At which share of In replaced by Al does the lattice parameter c of InSe (C2/m) reach 5.81 Å, within 0.03 Å? We answer this with a series of r2SCAN+D4 calculations in the unnamed code. Because the runs could be performed only at 0, 25, 50 and 75 %, the search for the wanted value is restricted to these settings.

At 75 %, the initial run gives 5.59 Å. With the first run at a limit of the range and its value too low, the search could move in one direction only. It turned next to 25 %, and the result was 6.02 Å. A straight line through the last two runs reaches the target at about 49 %. The nearest available setting is 50 %, which gives 5.81 Å. That is close enough to the target of 5.81 Å, and the search is complete after three runs.